Here are 10 crystals of space group R3m. We want one whose volume per atom comes to 10.9 Å³, within 0.8 Å³. Candidates are calculated one after another with PET-OMat-S in UPET.

For every candidate, the mean atomic mass is already known:

```
candidate,mean atomic mass (u)
Ta3AlCo8,86.8
Zn5TeSe2S2,67.7
ZnCd3Se3S,83.9
LiZrS2,40.6
TiSi4C5,22.0
In5Sb3P2,100.1
NaBS2,24.5
Si3GeSn,55.1
Co3Ni2Pd2,72.4
MgCdTe2,98.0
```

Earlier results for crystals of space group R3m show a pattern. Those with a higher mean atomic mass mostly have a larger volume per atom. That helps steer the search.

The first candidate is MgCdTe2. Its volume per atom comes out at 35.4 Å³. That is too high, so the next candidate should have a lower mean atomic mass. The choice is TiSi4C5, whose mean atomic mass is 22.0 u. It gives 11.0 Å³. It lies within the tolerance, so this is the crystal that was sought. The search took two runs.